Goal: a maximum zone-centre phonon frequency without LO shift of 281.1 cm⁻¹, within 20.0 cm⁻¹. Candidates: 10 crystals that contain barium. Method: r2SCAN in the unnamed plane-wave code, one candidate per run.

The mean nearest-neighbour distance of every candidate is known from earlier calculations. Here they are.

| candidate | structure | mean nearest-neighbour distance (Å) |
|---|---|---|
| BaW2Se6 | C2/m | 2.5459 |
| BaW2O6 | C2/m | 1.9871 |
| BaAlGe | P-6m2 | 2.8815 |
| Ba3Ta2O8 | R-3m | 2.0309 |
| Ba3ZrPb2O9 | P-3m1 | 2.2870 |
| BaMgSO | Cmcm | 2.3174 |
| BaGa2 | P6/mmm | 2.9031 |
| Ba2TaRuO6 | Fm-3m | 2.1748 |
| BaW2S6 | C2/m | 2.4176 |
| BaInBO3F2 | P-62c | 1.8394 |

Earlier results for crystals that contain barium help here. In these, the maximum zone-centre phonon frequency without LO shift is mostly lower when the mean nearest-neighbour distance is larger.

The calculation for BaGa2 comes first. It gives a maximum zone-centre phonon frequency without LO shift of 191.9 cm⁻¹. The result is below the target. We pick a crystal with a smaller mean nearest-neighbour distance. This is BaW2Se6, at 2.5459 Å. It gives 284.2 cm⁻¹. This crystal fits. The search stops here.